ReMo3S8 (Pmm2): finding the right biaxial strain in the (010) plane for a target strain normal to the plane

Goal for ReMo3S8 (Pmm2): find the biaxial strain in the (010) plane at which its strain normal to the plane reaches 0.5 %, within 0.1 %. We calculate this with PBE+D3(BJ) in VASP. The available settings are limited to -2, -1, +1 and +2 %, and the answer must be sought among these.

First run at −2 %: 0.9 %. The value so far is too high. Since a crystal that is stretched in a plane usually gets thinner across it, the next run uses −1 %, which gives 0.5 %. That matches 0.5 % within the tolerance. Search finished.